# Matching a wanted density of states near the Fermi level within a set of crystals that contain copper

Which of 13 crystals that contain copper has a density of states near the Fermi level of 0.817 states/eV per atom, within 0.030 states/eV per atom? We calculate the density of states near the Fermi level one candidate at a time with rSCAN in GPAW 26.7.0. From earlier calculations, the volume per atom of each candidate is already known:

| candidate | structure | volume per atom (Å³) |
|---|---|---|
| CuSi | CsCl type | 13.3 |
| CuRu | WC type | 12.8 |
| Cu2Ge | antifluorite | 14.9 |
| Mg2Cu2AsP | P-6m2 | 16.3 |
| NiCu3 | I4/mmm | 11.1 |
| Mg2CuGe | F-43m | 17.1 |
| AlCuPt | half-Heusler | 15.6 |
| Cu2Rh | CdI2 type | 12.5 |
| TiCu2 | P6/mmm | 13.0 |
| ScCuSn | half-Heusler | 19.8 |
| CuS | rock salt | 14.4 |
| YInCu2 | Heusler | 17.9 |
| LaCu2 | P6/mmm | 20.7 |

Among crystals that contain copper, a larger volume per atom has mostly gone with a lower density of states near the Fermi level in earlier results, and this guides which candidate we try.

1. Candidate one: CuS. Result: 0.518 states/eV per atom.
2. The result is below the target, which points to a crystal with a smaller volume per atom. For Cu2Rh, with a volume per atom of 12.5 Å³, the value obtained is 0.826 states/eV per atom.

This crystal meets the target, and the search ends after two runs.